Searching crystals that contain hafnium for a wanted volume per atom

The question is which of 10 crystals that contain hafnium has a volume per atom of 13.28 Å³, within 0.20 Å³. The volume per atom is calculated for one candidate at a time with LDA in SIESTA. Each candidate's mean atomic mass is already available and appears in the table below.

<table>
<tr><th>candidate</th><th>mean atomic mass (u)</th></tr>
<tr><td>SrHf2PbO6 (P4/nbm)</td><td>74.78</td></tr>
<tr><td>Hf2TiVO8 (C222)</td><td>48.65</td></tr>
<tr><td>Hf2Ti3N5 (I4/mmm)</td><td>57.06</td></tr>
<tr><td>Hf3W2C5 (I-4m2)</td><td>96.32</td></tr>
<tr><td>HfNb7N8 (P2/m)</td><td>58.81</td></tr>
<tr><td>HfH2 (I4/mmm)</td><td>60.17</td></tr>
<tr><td>HfSiC2 (P6_3mc)</td><td>57.65</td></tr>
<tr><td>HfTiC2 (P4/mmm)</td><td>62.59</td></tr>
<tr><td>HfIN (R-3m)</td><td>106.47</td></tr>
<tr><td>HfTi2Pb3O9 (Cmmm)</td><td>69.32</td></tr>
</table>

For crystals that contain hafnium, earlier results suggest that a higher mean atomic mass mostly goes with a larger volume per atom, and the choice of candidates follows this. First candidate: HfTi2Pb3O9, with a volume per atom of 12.46 Å³. Below target. The next choice is Hf3W2C5, with a higher mean atomic mass of 96.32 u, giving 14.01 Å³. Above target. The next choice is SrHf2PbO6, with a lower mean atomic mass of 74.78 u, giving 13.25 Å³. So this is the crystal that fits the target of 13.28 Å³. The search ends after three runs.